### Reaching a target mean nearest-neighbour distance for NiIr (P4/mmm) by varying the thickness of a film with (110) faces

The aim here is to find the thickness of a film with (110) faces at which NiIr (P4/mmm) has a mean nearest-neighbour distance of 2.5722 Å, to within 0.0020 Å, using SevenNet-0 in SevenNet. We can run calculations at 3.8, 7.5, 11.3 and 15.1 Å, and at no other settings.

The search begins at 7.5 Å, with a result of 2.5607 Å.

Since the result is too low and the direction is not yet known, a second run at 3.8 Å is needed. It yields 2.5430 Å.

We went the wrong way, so the next run goes to 11.3 Å instead. It gives 2.5640 Å.

The last step went the right way but not far enough, so we continue to 15.1 Å. It gives 2.5735 Å.

With the result inside the tolerance around the target of 2.5722 Å, the search is complete.

The table below lists all of these runs in the order in which they were made.

\begin{tabular}{lr}
\hline
thickness (Å) & mean nearest-neighbour distance (Å) \\
\hline
7.5 & 2.5607 \\
3.8 & 2.5430 \\
11.3 & 2.5640 \\
15.1 & 2.5735 \\
\hline
\end{tabular}